Using HSE06+D3(BJ)-ATM in the unnamed plane-wave code, we look for the strain along [1-100] under uniaxial stress at which ZnIn2S4 (P6_3mc) has a minimum direct gap of 1.066 eV, give or take 0.007 eV. All structures were first relaxed with PBE+D3(BJ) and then used as they were. Calculations are available only at the following settings: -3, -2, -1 and 0 %.

At −1 %, the first calculation gives 1.014 eV. The value is too low. With only one run we cannot tell the direction, so we try −2 % next and get 0.965 eV.

From a straight line through the last two points, the target should lie near +0.1 %. The nearest setting we can use is 0 %, and it gives 1.061 eV. The result is within the tolerance, which ends the search.

Here is the full list of runs, kept in the same order as they were made.

```
strain (%),minimum direct gap (eV)
-1,1.014
-2,0.965
0,1.061
```